At which thickness of a film with (110) faces does the band gap of NaC (I4_1/acd) reach 3.109 eV, to within 0.040 eV? We answer this with PBEsol calculations in VASP 6.6.1. Keep in mind that runs can be done only at 4.7, 7.1, 9.5 and 11.8 Å.

The first run, at 9.5 Å, gives 3.252 eV. This is too high, and one run does not tell us which way to go. A second run at 11.8 Å gives 3.102 eV. This meets the target of 3.109 eV within the tolerance, so no further runs are needed. In total the search took two runs.